Among 13 crystals of space group P6_3/mmc, a crystal with a Young's modulus of 152.60 GPa, within 10.00 GPa, was sought. Candidates were calculated one after another using PBE in the unnamed code. For each candidate, volume per atom was available from earlier calculations and is shown here.

```
candidate	volume per atom (Å³)
RbNiCl3	26.176
Na2Se	23.436
CuInS2	23.593
ScTl3C3	17.650
GaInSe3	25.888
ScGa3C3	12.327
CuScO2	13.021
GaN	11.688
GaCuO2	11.374
AlW3C2	12.595
ScIn3C3	15.763
La2Pb	33.334
Li2S	14.206
```

In earlier results for crystals of space group P6_3/mmc, a lower Young's modulus was mostly found where the volume per atom was larger. This trend guided the search. For the first candidate, CuScO2, the calculated Young's modulus was 125.66 GPa. Being too low, the value called for a crystal with a smaller volume per atom. GaCuO2, at 11.374 Å³, was chosen and gave 155.95 GPa. Its result lay close enough to the target of 152.60 GPa, so this was the crystal that was looked for.